**Which of the point defects in crystals that contain tantalum has the wanted change in volume per atom?**

Which of 9 point defects in crystals that contain tantalum has a change in volume per atom of 1.812 %, within 0.100 %? We calculate the change in volume per atom with rev-vdW-DF2 in VASP, one candidate at a time. We start from the distance to the site's neighbours of each candidate, which earlier calculations have already provided:

| candidate | crystal structure | defect | mean distance to neighbours (Å) |
|---|---|---|---|
| TaMoTe3S | P3m1 | 16.7% Bi | 2.9635 |
| TaWMo2Se8 | P-6m2 | Hf-doped, cell of 36 atoms | 2.6396 |
| ZrHfTa2Se8 | P2/m | 12.5% As | 2.6298 |
| TaWSe3S | P3m1 | Bi-doped, cell of 24 atoms | 2.9928 |
| TaWSeS3 | P3m1 | 5.56% Sb | 2.9190 |
| TiTaTe4 | P-3m1 | Hf-doped, cell of 24 atoms | 2.8350 |
| ZrTaTe4 | P-3m1 | Nb-doped, cell of 24 atoms | 2.8266 |
| Ta2Se | P4/nmm | Zr-doped, cell of 24 atoms | 3.0559 |
| Ta3MoSe8 | Cm | 12.5% P | 2.4549 |

For point defects in crystals that contain tantalum, a larger distance to the site's neighbours has mostly gone together with a larger change in volume per atom in earlier results, and this helps us decide which candidate to try. The first candidate is Bi-doped TaWSe3S, with a change in volume per atom of 3.091 %. That is too high. Moving to a smaller distance to the site's neighbours, we take Nb-doped ZrTaTe4, whose distance to the site's neighbours is 2.8266 Å. Its result is -0.281 %. Drawing a straight line through the previous two points, the target should be near a distance to the site's neighbours of 2.9298 Å. The nearest remaining candidate is TaWSeS3 with 5.56% Sb, at 2.9190 Å, which gives 1.786 %. The search ends with TaWSeS3 with 5.56% Sb, whose value of 1.786 % meets the target.